### Choosing the biaxial strain in the (001) plane that gives La2NiO4 (I4/mmm) a wanted volume per atom

At which biaxial strain in the (001) plane does the volume per atom of La2NiO4 (I4/mmm) come to 13.62 Å³, within 0.02 Å³? This is answered with calculations in VASP, using r2SCAN. Runs can be carried out at -1, 0, +1 and +2 % and at no other settings.

The first setting tried is 0 %. The calculation gives 13.46 Å³. The current value is too low. From physics, stretching a crystal usually gives it more volume. The search therefore moves to +1 %. This run gives 13.62 Å³. This value is close enough to 13.62 Å³. The search ends after two runs.